Screening of crystals of space group Imm2 that contain nitrogen for a specified maximum zone-centre phonon frequency without LO shift

To find which of 13 crystals of space group Imm2 that contain nitrogen reaches a maximum zone-centre phonon frequency without LO shift of 613 cm⁻¹ to within 20 cm⁻¹, candidates were calculated in turn using PET-OMat-S+D3(BJ) as implemented in UPET. Earlier calculations give the mean nearest-neighbour distance for each candidate, as shown below.

| candidate | mean nearest-neighbour distance (Å) |
|---|---|
| ScAlGaN3 | 2.068 |
| Hf3Si3N8 | 1.813 |
| Ga2B3PN4 | 1.761 |
| GaB3P2N2 | 1.703 |
| AlGa4In2N7 | 1.991 |
| YScGaN3 | 2.199 |
| InB3N4 | 1.525 |
| GdScAlN3 | 2.152 |
| Zr3Si3N8 | 1.813 |
| Zr3Ge3N8 | 1.970 |
| YScAlN3 | 2.150 |
| In2B3PN4 | 1.833 |
| AlB3P2N2 | 1.702 |

Among crystals of space group Imm2 that contain nitrogen, a larger mean nearest-neighbour distance has in earlier results mostly gone with a lower maximum zone-centre phonon frequency without LO shift, which served as a guide in choosing the next candidate.

The first candidate is Ga2B3PN4, whose maximum zone-centre phonon frequency without LO shift comes out as 972 cm⁻¹.

Since the value exceeds the target, the next candidate is AlGa4In2N7, whose mean nearest-neighbour distance is larger at 1.991 Å. Its result is 707 cm⁻¹.

The straight line connecting the two most recent results reaches the target at a mean nearest-neighbour distance of about 2.073 Å, so ScAlGaN3, with 2.068 Å, is calculated next. It gives 643 cm⁻¹.

A straight line through the last two results puts the target at a mean nearest-neighbour distance of about 2.104 Å. Of the remaining candidates, YScAlN3 comes closest with 2.150 Å, and it gives 614 cm⁻¹.

This crystal is therefore the one that was sought, and the search ended there.